The aim here is to find the biaxial strain in the (100) plane at which ZrHf3O8 (Pmm2) attains a minimum direct gap of 4.32 eV, to within 0.01 eV. The minimum direct gap is computed with WC in SIESTA 5.4.2. The structures used here had previously been relaxed with PBEsol. No settings other than 0, +0.75, +1.5 and +2.25 % were considered in the runs.

At 0 %, the initial run returns 4.44 eV. With the extreme setting already giving too high a value, the search can only proceed in one direction. The next run therefore uses +1.5 %, and the value it gives is 4.37 eV. Fitting a straight line to the last two results gives an estimate of about +2.57 %. The nearest available choice is +2.25 %, where the calculation returns 4.31 eV. This meets the target of 4.32 eV within the tolerance, which concludes the search after three runs.